**Searching crystals that contain silicon for a chosen elastic constant C11**

Target: an elastic constant C11 of 546.18 GPa, within 10.00 GPa. The candidates are 11 crystals that contain silicon. We run LDA calculations in GPAW, one crystal after another. The formation energy of every candidate is already known from earlier calculations. Here they are.

```
candidate     structure  formation energy (eV/atom)
TiSi2C3           I-4m2                       -0.08
TiSi3Ge4          P-43m                        0.25
RuSi          CsCl type                       -0.67
Si2GeSnC2          P3m1                        0.40
Si5Sn              P3m1                        0.10
TiSiC2            P-4m2                       -0.01
SiGe3             P-4m2                        0.01
Si7Ge             P-43m                        0.01
SiSn           wurtzite                        0.15
HfNiSi     half-Heusler                       -0.88
TaBeSi         P6_3/mmc                       -0.32
```

Among crystals that contain silicon, a higher formation energy mostly goes with a lower elastic constant C11. This comes from earlier results. It helps us pick the next candidate.

The first candidate is Si7Ge. Its elastic constant C11 comes out as 156.62 GPa.

Below target. The next choice is RuSi, with a lower formation energy of -0.67 eV/atom. Its result is 552.42 GPa.

The result is close enough to the target. So this crystal is the one we wanted.